At which pressure does the change in volume per atom of CdSnO2 (P2_1/m) reach -5.24 %, within 0.90 %? Calculations with PBE+D3(BJ) in VASP answer this question. At present, runs can be set up at 3, 6, 9 and 12 GPa only.

Starting at 12 GPa, the calculation yields -23.63 %.
A value that is too low, from a first run at an extreme setting, leaves settings on one side only. Next in line was 9 GPa, which gave -11.62 %.
According to a straight line through the last two runs, about 7.4 GPa should meet the target. The run at 6 GPa, the closest setting, gives -8.34 %.
The last two runs, joined by a straight line, point to about 3.2 GPa. Taking the nearest setting, 3 GPa, gives -4.69 %.
The target of -5.24 % is met within the tolerance, and no further runs are needed.